The task is to find a crystal among 13 crystals that contain oxygen whose maximum zone-centre phonon frequency without LO shift is 484.88 cm⁻¹. A deviation of 20.00 cm⁻¹ is allowed. We calculate one candidate after another with PET-MAD-S 1.6 in UPET.

Earlier calculations give the mean nearest-neighbour distance of every candidate. These values are listed below.

```
candidate         structure  mean nearest-neighbour distance (Å)
CsAgO                I4/mmm                               2.3608
TaSbO5                   Pm                               1.9204
WSiO4                  Pnc2                               1.7964
Li2VSbO6                R-3                               1.8945
Ti2CO2                I-4m2                               1.8762
Sr3WO6                Fm-3m                               2.1727
Sr4AlSbO8              C2/m                               2.1019
PbTiO3     cubic perovskite                               2.1300
TeO2               P4_32_12                               1.8941
InSbS2O2               Cmmm                               2.1946
CdO               rock salt                               2.3521
TiWO5                    Pm                               1.8385
HfTiPb2O6              Pmm2                               2.0359
```

We know something about crystals that contain oxygen from earlier results. When their mean nearest-neighbour distance rises, their maximum zone-centre phonon frequency without LO shift mostly falls. So a candidate with a larger mean nearest-neighbour distance likely has a lower maximum zone-centre phonon frequency without LO shift. Sr4AlSbO8 is calculated first. Its maximum zone-centre phonon frequency without LO shift is 797.27 cm⁻¹. We are above the target. Next is CsAgO, with a larger mean nearest-neighbour distance of 2.3608 Å. Its result is 490.70 cm⁻¹. The target of 484.88 cm⁻¹ is met by CsAgO, with 490.70 cm⁻¹. In total we made two runs.